**Finding a target in-plane stress for Ti3Co3SiGe2 (P-6) by varying the biaxial strain in the (10-10) plane**

Using PBEsol in GPAW 26.7.0, we calculate the in-plane stress of Ti3Co3SiGe2 (P-6) at several settings of the biaxial strain in the (10-10) plane, looking for the one that gives -5.273 GPa within 0.500 GPa. Runs are available at -1.5, -0.75, +0.75 and +1.5 % and at no other settings.

A first calculation at +0.75 % yields 2.423 GPa.

Our current value is too high. Because more stretching needs more tensile stress, the next run uses -1.5 %, and the result is -5.191 GPa.

We are now close enough to the target of -5.273 GPa, and the search is complete after two runs.